# Finding a crystal with a chosen minimum direct gap among crystals of space group R3m that contain sulfur

Among 11 crystals of space group R3m that contain sulfur, we look for one whose minimum direct gap comes to 1.137 eV, allowing 0.080 eV either way. We calculate the minimum direct gap with r2SCAN+rVV10 in VASP 6.6.1, one crystal at a time. The crystal structures used here were relaxed beforehand with a different method, PBEsol. The following table gives the mean atomic mass of each candidate. These values are known before the search begins.

| candidate | mean atomic mass (u) |
|---|---|
| GeSnTeS | 87.75 |
| Zn5Se2S3 | 58.10 |
| MgZnSeS | 50.18 |
| ZnHgS2 | 82.52 |
| Zn3CdHgS5 | 66.94 |
| Cd4HgS5 | 81.05 |
| ZnCdSeS | 72.21 |
| ZnBeS2 | 34.63 |
| ZnHgSeS | 94.25 |
| Cd5Se2S3 | 81.62 |
| GaCuTeS | 73.23 |

When we choose among the candidates, a pattern from earlier results helps. In crystals of space group R3m that contain sulfur, those with a higher mean atomic mass mostly have a smaller minimum direct gap. First we take ZnHgSeS, for which the minimum direct gap is 0.239 eV. Too low. So the next pick has a lower mean atomic mass. Cd4HgS5, with 81.05 u, gives 0.963 eV. Since the value is too low, a crystal with a lower mean atomic mass is chosen next. This is GaCuTeS, with 73.23 u, and it gives 0.846 eV. This is further from the target than before, which the rule of thumb did not predict for GaCuTeS. Clearly, other things besides the mean atomic mass play a part. We keep searching. Since the value is too low, a crystal with a lower mean atomic mass is chosen next. This is Zn3CdHgS5, with 66.94 u, and it gives 1.238 eV. A linear estimate from the last two results suggests a mean atomic mass of about 68.56 u. Among the crystals still left, ZnCdSeS is nearest, at 72.21 u. Its result is 1.094 eV. Because this result is within the tolerance, this crystal is the one we were looking for.